Which of 15 crystals that contain lead has a minimum direct gap of 0.8 eV, to within 0.1 eV? We calculate the minimum direct gap with PBEsol in VASP, one candidate at a time. Earlier calculations have already provided the formation energy for all candidates. They are collected in the following table.

| candidate | structure | formation energy (eV/atom) |
|---|---|---|
| ScPb2SbO6 | P4/mmm | −1.91 |
| Pb2TeO5 | C2/m | −1.07 |
| TaGaPb2N4 | P4mm | −0.18 |
| ZrHf2Pb3O9 | Cm | −2.63 |
| ZrSnPb2O6 | P4/mmm | −2.00 |
| SnPbO3 | R3c | −1.50 |
| BaZr2PbO6 | P4/mmm | −2.97 |
| Ti2SiPbO6 | P4/mmm | −2.15 |
| PtPbF6 | R-3m | −1.77 |
| SrSn2PbO6 | P-6m2 | −1.61 |
| HfAl2PbO6 | R32 | −2.66 |
| CaSn3Pb2O9 | P4mm | −1.72 |
| CsRbPb2Br6 | P4/mmm | −1.37 |
| SrHf2PbSe6 | Amm2 | −1.20 |
| MgZnPbSe3 | P3m1 | −0.67 |

A useful guide comes from earlier results for crystals that contain lead. Those with a higher formation energy mostly have a smaller minimum direct gap, so we pick candidates with this in mind.

Starting with PtPbF6, we obtain 2.0 eV. Too high, then, and so the next candidate should have a higher formation energy. We take MgZnPbSe3 (−0.67 eV/atom) and find 1.4 eV. Since we are above the target, we choose a crystal with a higher formation energy. TaGaPb2N4, at −0.18 eV/atom, gives 0.8 eV. The search is finished, since this crystal comes close enough to 0.8 eV. It took three runs.